### Volume per atom of SiO2 (P3_121) as a function of pressure

Question: at which pressure does the volume per atom of SiO2 (P3_121) reach 13.266 Å³, within 0.200 Å³? Calculations with PBE in Quantum ESPRESSO answer it. The calculations can be done at 0, 5, 10 and 20 GPa and at no other setting.

First run: 5 GPa, giving 11.907 Å³. Because pressure lowers the volume per atom and the current value is too low, the next setting to try is 0 GPa. This yields 13.370 Å³. The tolerance is met. The search stops here.